The question here is which of 9 sheets that contain gallium reaches an ionisation energy of 5.70 eV, within 0.03 eV. Candidates are calculated one after the other with LDA, using VASP 6.6.1. The geometries were not relaxed with the method used for the values here, but with PBE+D3(BJ).

The following table collects the band gap of the candidates, as found in earlier calculations.

\begin{tabular}{lrr}
\hline
candidate & form & band gap (eV) \\
\hline
GaInTeSe & 2 layers & 0.753 \\
GaInSeS & 4 layers & 0.682 \\
GaInSe2 & 4 layers & 0.562 \\
Ga2Te2ICl & 4 layers & 1.371 \\
GaInS2 & 2 layers & 1.384 \\
GaTe & single layer & 1.428 \\
GaS & turned 180°, S over a hollow & 1.904 \\
GaSbTeSe2 & 2 layers & 0.000 \\
GaSe & turned 180°, Se over Ga & 1.332 \\
\hline
\end{tabular}

Earlier results for sheets that contain gallium show that those with a larger band gap mostly have a higher ionisation energy. This guides the choice of candidates.

The search begins with GaInTeSe, which gives 5.38 eV. The last result is too low, so a crystal with a larger band gap is next: GaInS2, whose band gap is 1.384 eV. It gives 6.12 eV. The last result is too high, so a crystal with a smaller band gap is next: GaSe, whose band gap is 1.332 eV. It gives 5.71 eV. With this result the search is complete. It took three runs in total.